Which of 12 crystals of four elements has a minimum direct gap of 1.9 eV, within 0.1 eV? The minimum direct gap is calculated with r2SCAN+D3(BJ) in the unnamed plane-wave code, one candidate at a time. The table lists the mean nearest-neighbour distance for each candidate, taken from earlier calculations.

```
candidate	structure	mean nearest-neighbour distance (Å)
AlGa2As2P	P3m1	2.3996
Cu2WP2Cl2	Fmm2	2.2643
ScZn3InO6	R3m	1.9831
ScGaIn2O6	R3	2.0248
NaHf2HO5	Cm	1.8028
H4SeCN2	P2_1/c	1.1610
Ba2YSbO6	Fm-3m	2.2073
YScGaN3	P3m1	2.2396
AgCNO	Cmcm	1.4331
Zn2SiGeSb4	I-4	2.5998
InSbTeSe2	R3m	2.8342
Zn2SiGeSe6	R3	2.3975
```

For crystals of four elements, earlier results show mean nearest-neighbour distance and minimum direct gap mostly moving in opposite directions. A larger mean nearest-neighbour distance therefore points to a smaller minimum direct gap.

The first run, on H4SeCN2, yields 4.3 eV.

This is too high, so the next candidate has a larger mean nearest-neighbour distance: ScZn3InO6, at 1.9831 Å. It gives 1.9 eV.

That matches the target of 1.9 eV, so this is the crystal sought. The search ends after two runs.